Among 10 crystals of space group P6/mmm, we want one whose elastic constant C44 is 27.09 GPa, within 4.00 GPa. The elastic constant C44 comes from PBEsol calculations in VASP 6.6.1, one crystal at a time. We already know the mean nearest-neighbour distance of every candidate from earlier calculations:

| candidate | mean nearest-neighbour distance (Å) |
|---|---|
| WS3 | 2.323 |
| Mg3TiB8 | 1.989 |
| ThZn2 | 2.778 |
| HfAl3B8 | 1.953 |
| In2Ni3Sn | 2.598 |
| YHg2 | 2.958 |
| Zr | 2.952 |
| LaMg2Al3 | 2.896 |
| ZrB2 | 2.058 |
| Na2Tl | 3.170 |

This rule holds for crystals of space group P6/mmm in earlier results: if the mean nearest-neighbour distance is larger, the elastic constant C44 is mostly lower. It guides the search.

First we calculate In2Ni3Sn. Its elastic constant C44 is 50.70 GPa.

The value is above the target. So the next crystal should have a larger mean nearest-neighbour distance. LaMg2Al3 has 2.896 Å, and it gives 40.16 GPa.

The result is too high. Next comes a crystal with a larger mean nearest-neighbour distance. We take Zr (2.952 Å) and get 32.81 GPa.

This is too high. So we pick a crystal with a larger mean nearest-neighbour distance: YHg2, with 2.958 Å. It gives 29.48 GPa.

This matches the target of 27.09 GPa. The search ends here.